## Finding a target volume per atom among crystals of space group I-43d

Among 14 crystals of space group I-43d, one with a volume per atom of 7.3 Å³, within 0.8 Å³, was sought. Each candidate was calculated in turn with PBE in VASP 6.6.1. Each candidate's mean atomic mass was known beforehand, as listed here.

```
candidate  mean atomic mass (u)
Si3N4                      20.0
Ag                        107.9
Si3P4                      29.7
Sc4As3                     57.8
ZnO                        40.7
B3O4                       13.8
Na                         23.0
B3As4                      47.4
Sn4Se3                    101.7
GaH                        35.4
Ge3P4                      48.8
C                          12.0
Zr4Si3                     64.2
BeTe                       68.3
```

Among crystals of space group I-43d, a higher mean atomic mass mostly went with a larger volume per atom in earlier results, and the search made use of this. Sn4Se3 was taken as the first candidate. Its volume per atom was 26.8 Å³. To bring the value down, a lower mean atomic mass was needed. Si3P4, with a mean atomic mass of 29.7 u, came next and gave 18.8 Å³. The value exceeded the target, so the search moved to a lower mean atomic mass, taking C (12.0 u). It gave 6.8 Å³. This crystal met the target of 7.3 Å³ and was therefore the one sought.